To find the pressure at which HfSi4Ge4C (R3m) has a volume per atom of 17.503 Å³ (within 0.080 Å³), I ran a series of PBEsol calculations with Quantum ESPRESSO 7.5. Keep in mind that the available settings are limited to 0, 2.5, 5 and 7.5 GPa.

The search begins at 0 GPa, which gives 18.753 Å³. Because pressure lowers the volume per atom, a result that is too high points toward 2.5 GPa. Running that setting gives 18.014 Å³. Drawing a straight line through the two most recent points puts the target near 4.2 GPa, so the next run is at 5 GPa, the closest setting available, and it yields 17.523 Å³. That meets the target within the tolerance, so we can stop here.